### Selecting from films that contain sulfur by electron affinity

Which of 9 films that contain sulfur has an electron affinity of 3.73 eV, within 0.10 eV? The electron affinity is calculated for one candidate at a time with HSE06@PBE in GPAW. The calculations start from structures that had been relaxed with PBEsol.

The table below lists the band gap of the candidates, as obtained in earlier calculations.

| candidate | crystal structure | film | band gap (eV) |
|---|---|---|---|
| TaAgS3(001) | Pnma | 12.3 Å | 1.4 |
| GaInTeS(100) | Pmn2_1 | 8.2 Å | 0.9 |
| CdHgS2(11-20) | P3m1 | 4.2 Å | 2.8 |
| Cs2HfS3(010) | P2_1/m | 7.7 Å | 3.6 |
| ZnPbS2(010) | Cm | 3.7 Å | 3.5 |
| Hf3Sn3Te2S10(110) | – | 8 Å, Te at the surface | 1.1 |
| C5S2O8(0001) | – | 8 Å, S at the surface | 3.9 |
| MgS(001) | rock salt | 5.2 Å | 4.3 |
| Zn2Cd2SeS3(11-20) | – | 8 Å, Se at the surface | 3.1 |

Among films that contain sulfur, a larger band gap has mostly gone together with a smaller electron affinity in earlier results, and the choice of candidates is guided by this.

Starting with C5S2O8(0001), we obtain an electron affinity of 3.04 eV.

Because this is too low, the search moves to Zn2Cd2SeS3(11-20), a crystal with a smaller band gap of 3.1 eV. Its result is 3.60 eV.

From the last two results, a linear estimate suggests a band gap of about 2.9 eV. We therefore calculate CdHgS2(11-20), whose band gap of 2.8 eV is the closest left, and obtain 3.73 eV.

With this result, the crystal sought has been found, after three runs in total.